At which pressure does the density of TiTe2 (CdI2 type) reach 6.28 g/cm³, within 0.08 g/cm³? Calculations with PBE+D3(BJ) in the unnamed plane-wave code are used to find out. Runs can be performed at -2, -1, 0, 0.3, 0.7, 1.5, 3, 5, 7.5 and 10 GPa and at no other settings.

At 0 GPa, the starting point, the result is 6.66 g/cm³. The current result is too high, and pressure raises the density. This points to -2 GPa as the next setting. The run there gives 6.24 g/cm³. The target was 6.28 g/cm³. This result is within the tolerance, so no further run is needed. Interpolation between the runs gives about -1.810 GPa for a value of exactly 6.28 g/cm³.